# Which of the crystals that contain potassium comes closest to the target formation energy

The question for this part of the work was which of 11 crystals that contain potassium reaches a formation energy of -2.7155 eV/atom, within 0.1000 eV/atom. We answered it with PBEsol calculations in VASP, one candidate after another.

Earlier calculations have already given the volume per atom for every candidate, and these values are collected in the following table.

```
candidate	structure	volume per atom (Å³)
KY3TeSeS3	P-6	39.17
KNbSe3	R3m	26.52
K2PtI2Br2	Cmmm	36.10
K2ZrMoO6	P4/mmm	13.16
KCoSe2	C2/c	23.89
KLaHfO4	P4/nmm	15.43
CsKCl2	Cmcm	34.62
KNiF3	cubic perovskite	12.80
KCuWN2	P-4m2	16.52
K2Li2Ta3NbO12	R3	12.29
KBa3	Fm-3m	61.39
```

Among crystals that contain potassium, a larger volume per atom has generally gone together with a higher formation energy in earlier results, so the search was steered accordingly.

The first candidate was KNbSe3, whose formation energy came out as -0.7722 eV/atom. The result was too high. We therefore chose a candidate with a smaller volume per atom, KNiF3 with 12.80 Å³, and obtained -2.1466 eV/atom. This is too high, so we turned next to a crystal with a smaller volume per atom, namely K2Li2Ta3NbO12, whose volume per atom is 12.29 Å³. It gave -2.6929 eV/atom. The search therefore stopped with this crystal as the one being looked for.